Looking among 11 crystals that contain antimony for a maximum zone-centre phonon frequency without LO shift of 850.6 cm⁻¹ within 30.0 cm⁻¹. Maximum zone-centre phonon frequency without LO shift is calculated for one candidate at a time, with PET-OMat-S+D3(BJ) in UPET.

Mean atomic mass, already known, for each candidate:

| candidate | structure | mean atomic mass (u) |
|---|---|---|
| Al6SbAs3P2 | Cm | 47.53 |
| Al5Sb3Te3 | Pmm2 | 80.27 |
| AlB5SbN5 | Cm | 22.74 |
| In5Sb2As3 | C2 | 104.24 |
| ScSb3Te2Se4 | R3m | 98.13 |
| Sb2S3 | R-3m | 67.94 |
| BiSbSe2I2 | Pmn2_1 | 123.75 |
| Sb6Te7Se2 | C2/m | 118.78 |
| Al3Ga2InSb6 | Pm | 88.81 |
| GaAlSb2 | Cm | 85.06 |
| Ga4In3Sb7 | R3m | 105.41 |

For crystals that contain antimony, earlier results link a higher mean atomic mass mostly to a lower maximum zone-centre phonon frequency without LO shift, which guides the next choice.

Run 1 is In5Sb2As3, with maximum zone-centre phonon frequency without LO shift at 213.6 cm⁻¹. The value lies below the target, and a candidate with a lower mean atomic mass is taken: Al6SbAs3P2 (47.53 u), which gives 414.5 cm⁻¹. That is too low, so the next candidate has a lower mean atomic mass: AlB5SbN5, with 22.74 u. It gives 1397.1 cm⁻¹. The search stops here. Judging by the results so far and the rule that guided the search, the wanted crystal has a mean atomic mass between 22.74 u and 47.53 u. None of the candidates not yet tried is in that range. The closest so far is Al6SbAs3P2, with 414.5 cm⁻¹.